**Finding the share of Zn replaced by Mg at which ZnO (zinc blende) reaches a target density**

The aim was to find the share of Zn replaced by Mg that brings the density of ZnO (zinc blende) to 4.432 g/cm³, within a tolerance of 0.200 g/cm³, on the basis of LDA calculations carried out in VASP. Runs can be carried out only at 0, 25, 50, 75 and 100 %, with no intermediate settings.

The search starts at 75 % with a result of 3.650 g/cm³. With the value below the target and only one point available, we added a run at 25 %, which yields 5.164 g/cm³.

A straight line through the last two runs reaches the target at about 49 %. The nearest available setting is 50 %, which gives 4.411 g/cm³. Since this is within the tolerance, the search is complete after three runs.

The table below lists all of the runs described above, in the order in which they were carried out.

| share replaced (%) | density (g/cm³) |
|---|---|
| 75 | 3.650 |
| 25 | 5.164 |
| 50 | 4.411 |